At which biaxial strain in the (100) plane does the in-plane stress of Cu2P2O7 (C2/m) reach 0.7 GPa, to within 0.1 GPa? Calculations with CHGNet 0.3.0 in the chgnet package answer this. The available settings are -1, -0.5, +0.5 and +1 %, and no others.

The search begins at +0.5 %, which gives 0.1 GPa. +1 % is tried next because the value so far is too low and more stretching needs more tensile stress. The result is 0.7 GPa. +1 % is the answer, with 0.7 GPa. In total the search used two runs.